Choice of strain along [1-100] under uniaxial stress for a set volume per atom of KScO2 (R-3m)

This entry seeks the strain along [1-100] under uniaxial stress at which KScO2 (R-3m) has a volume per atom of 13.795 Å³. A deviation of 0.030 Å³ is accepted. The runs use PET-MAD-S 1.6 in UPET. Only the settings -3, -1.5, 0, +1.5 and +3 % are available for runs.

Run one is at 0 %. It gives 13.680 Å³. The value so far is too low. It is known that stretching a crystal usually gives it more volume. The next setting is chosen on the side this points to. That setting is +3 %. It gives 13.937 Å³. A straight line through the two latest points reaches the target at roughly +1.3 %. The setting +1.5 % comes closest. The run there gives 13.809 Å³. This value counts as a match for the target of 13.795 Å³. The search ends here.

The table below lists all runs in the order in which they were made.

```
strain (%)	volume per atom (Å³)
0	13.680
3	13.937
1.5	13.809
```